**Finding the strain along [0001] under uniaxial stress that gives WMo2N3 (P-6m2) a chosen volume per atom**

The aim here is a volume per atom of 10.23 Å³ for WMo2N3 (P-6m2), to within 0.01 Å³, by adjusting the strain along [0001] under uniaxial stress. Each trial is a calculation with SevenNet-l3i5 in SevenNet 0.13.0. The calculations can only be carried out at a fixed set of settings, namely -3, -2, -1 and 0 %.

Starting at 0 %, the calculation returns 10.26 Å³.

It is known that stretching a crystal usually gives it more volume. Because the result obtained so far is too high, the next run uses -2 %, and it yields 10.19 Å³.

If the result changed in a straight line, the target would lie at about -0.9 %. The run at -1 %, the nearest available setting, gives 10.22 Å³.

The value now falls within the accepted range around the target, so the search is complete after three runs.